The question to be answered is which of 9 crystals that contain lanthanum has a formation energy of −2.26 eV/atom, within 0.08 eV/atom. The formation energy is calculated for one candidate at a time with PBE in the unnamed code. The volume per atom of each candidate is known from earlier calculations and is listed in the table below.

```
candidate   structure  volume per atom (Å³)
LaGaNi2Si        I4mm                17.268
La2FeSiO6         P-1                11.649
BaLiLaTeO6      F-43m                13.142
LaB3O6             C2                12.035
Sr3LaSi8          R32                23.280
La2FeBiO6         R-3                14.934
La2MoN2O2       P-6m2                15.364
LaTa2AgO7       I-4m2                15.156
La2ScAl3O9      P-3m1                10.639
```

Earlier results for crystals that contain lanthanum show that those with a larger volume per atom mostly have a higher formation energy. This is used to guide the choice of the next candidate.

The first candidate chosen is La2FeSiO6. Its formation energy is calculated as −2.70 eV/atom. Since the result falls short of the target, the next candidate should have a larger volume per atom. LaB3O6 is chosen (12.035 Å³), and −2.73 eV/atom is obtained. The result for LaB3O6 has moved away from the target, contrary to the rule of thumb, so the volume per atom is evidently not all that matters. The search is nevertheless continued. As the result is too low, BaLiLaTeO6 is taken next, its volume per atom of 13.142 Å³ being larger. The calculation gives −2.23 eV/atom. This crystal meets the target within the tolerance, and no further candidates are examined after three runs.